A band gap of 0.488 eV, within 0.050 eV, is looked for among 13 crystals of space group Pm. Candidates are calculated singly with PBEsol in Quantum ESPRESSO. The crystal structures had been relaxed with PBE before these calculations.

The mean atomic mass is already known for each candidate and is listed below.

```
candidate    mean atomic mass (u)
In8As7P                      92.1
BeCd2HgS4                    70.3
AlGaIn2N4                    47.8
SiGe3SnPbN8                  48.9
BeCd2HgTe4                  118.1
Sc2GaBN4                     28.3
BeCd2HgSe4                   93.8
PdPtSiGe                    100.6
ZnCd3Se2S2                   78.1
NiPt3Si2Ge2                 105.7
Hf2TiVO8                     48.6
TaSbSe5                      99.7
Hf3Ge3N8                     61.8
```

The candidates were chosen with the help of a trend seen in earlier results for crystals of space group Pm: where the mean atomic mass is higher, the band gap is mostly smaller.

First, NiPt3Si2Ge2 is tried, giving 0.000 eV. The result is below the target. BeCd2HgS4, whose mean atomic mass is lower (70.3 u), is calculated next, and 0.855 eV is obtained. The linear estimate from the last two results is a mean atomic mass of about 85.5 u. The remaining candidate nearest to that is In8As7P, at 92.1 u, and it gave 0.000 eV. Fitting a straight line to the last two results gives a mean atomic mass of about 79.7 u. So ZnCd3Se2S2 is next, at 78.1 u. Its result is 0.489 eV. This crystal matches the target of 0.488 eV within the tolerance and is taken as the result of the search.